Which of these 12 crystals that contain magnesium has a volume per atom of 14.0 Å³, to within 0.7 Å³? To find out, we calculate the volume per atom for one candidate at a time, using PBE in VASP 6.6.1. The table below lists the mean atomic mass of each candidate, which is already known:

| candidate | structure | mean atomic mass (u) |
|---|---|---|
| SmMg2Co9 | P6_3/mmc | 60.8 |
| Mg2SiO4 | Pnma | 20.1 |
| MgAgSb | P4/nmm | 84.6 |
| Pr3Mg2NiSn4 | Cmcm | 100.5 |
| Li8MgMn3Ni4 | P-43m | 30.0 |
| La2MgCrO6 | R-3 | 45.0 |
| Mg3HgSe2S2 | Pmm2 | 61.9 |
| Nd2MgNi2 | P4/mbm | 86.0 |
| MgCu2SiS4 | Pmn2_1 | 38.5 |
| MgZnCdHgTe4 | Aem2 | 114.1 |
| Mg4Te2SeS | Pm | 57.9 |
| Mg3Zn2CdS6 | Pm | 42.4 |

Among crystals that contain magnesium, a higher mean atomic mass mostly goes together with a larger volume per atom, as earlier results show. This gives us a useful hint for choosing the next candidate.

To begin, we calculate Nd2MgNi2 and obtain a volume per atom of 21.8 Å³. To bring the value down, a crystal with a lower mean atomic mass is needed. Mg4Te2SeS, with a mean atomic mass of 57.9 u, gives 29.4 Å³. The result for Mg4Te2SeS does not follow the rule of thumb and moves away from the target. So we should not rely on the mean atomic mass alone. The search continues. Since the value exceeds the target, the next candidate should have a lower mean atomic mass. The calculation for Mg2SiO4, whose mean atomic mass is 20.1 u, gives 10.7 Å³. The last two results define a straight line, and that line meets the target at a mean atomic mass of about 26.8 u. Of the remaining candidates, Li8MgMn3Ni4, with 30.0 u, is the best match. It gives 13.3 Å³. We can stop here: this crystal meets the target of 14.0 Å³.